Among 11 crystals of space group P-43m, one with an effective electron mass of 0.25 mₑ, within 0.02 mₑ, is to be found. Candidates are calculated one by one with PBE in Quantum ESPRESSO. We start from known values. The band gap of each candidate has been calculated before, and the table shows the results.

```
candidate  band gap (eV)
LiGaF4              5.55
Al4Sb3As            0.73
GaB3As4             0.47
Li7AgO4             2.41
Na3LiI4             3.83
TaCu3S4             1.92
GaAl3As4            1.02
LiZnN               0.76
Ga3BP4              1.10
KSrIn3P4            0.32
B4P3N               0.62
```

For crystals of space group P-43m, earlier results suggest that the effective electron mass tends to be larger when the band gap is larger. We let this guide the search.

For the first candidate, LiGaF4, we obtain an effective electron mass of 0.74 mₑ.

Too high. We therefore choose Na3LiI4, whose band gap is smaller (3.83 eV), and find 0.36 mₑ.

The result is above the target. The next candidate should have a smaller band gap, so we take TaCu3S4 (1.92 eV) and obtain 1.29 mₑ.

This goes against our rule of thumb: TaCu3S4 lies further from the target. Clearly the band gap does not decide everything, and the search goes on. We are above the target, so we move to GaB3As4, with a smaller band gap of 0.47 eV. Its result is 0.26 mₑ.

This is within the tolerance: GaB3As4 gives 0.26 mₑ, and we stop after four runs.